Minimum direct gap of crystals that contain cadmium: search for a set value

We seek, among 10 crystals that contain cadmium, one whose minimum direct gap is 1.25 eV within 0.09 eV, calculating the minimum direct gap of one candidate at a time with AM05 in Quantum ESPRESSO 7.5. Before these calculations, the structures had been relaxed with PBEsol.

Known in advance, the mean atomic mass of every candidate:

```
candidate,structure,mean atomic mass (u)
Mg2CdS3,I-4m2,42.9
ZnCdSeS,P3m1,72.2
CdSiH2O4,Pm,25.8
Zn2CdSeS2,I-4m2,64.4
ZnCdSe2,P3m1,83.9
BeCd4Te5,R3m,109.7
CaCdC2O6,R-3,27.3
ZnBeCdSe3,P3m1,70.6
Cd4HgTe5,R3m,128.8
Cd3Te2Se,P3m1,111.9
```

Trend for crystals that contain cadmium from earlier results: higher mean atomic mass, mostly smaller minimum direct gap. The candidates are chosen accordingly.

Starting with ZnCdSeS, the minimum direct gap comes out as 1.12 eV. Too low. Next candidate, lower in mean atomic mass: ZnBeCdSe3 (70.6 u), with 1.11 eV. The result for ZnBeCdSe3 moved away from the target, against the rule of thumb. So mean atomic mass is not all that counts. The search continues. Since the last result is too low, the next candidate has a lower mean atomic mass: Zn2CdSeS2, at 64.4 u, giving 1.29 eV. This meets the target of 1.25 eV, so the search ends with this crystal.